For W2Se3S (P3m1), the aim was to find the strain along [1-100] under uniaxial stress at which the band gap reaches 1.014 eV, to within 0.007 eV. The calculations were made with r2SCAN+rVV10 in VASP. Only the settings -0.75, 0, +0.75 and +1.5 % can be run, and no values in between.

A first run at 0 % gave a value of 1.073 eV. The result is too high, but a single run cannot indicate the direction. A second run at +1.5 % gave 0.945 eV.

A linear estimate from the last two runs places the target at about +0.69 %. I ran the nearest available setting, +0.75 %, and obtained 1.010 eV. With this result the target is met within the tolerance, after three runs.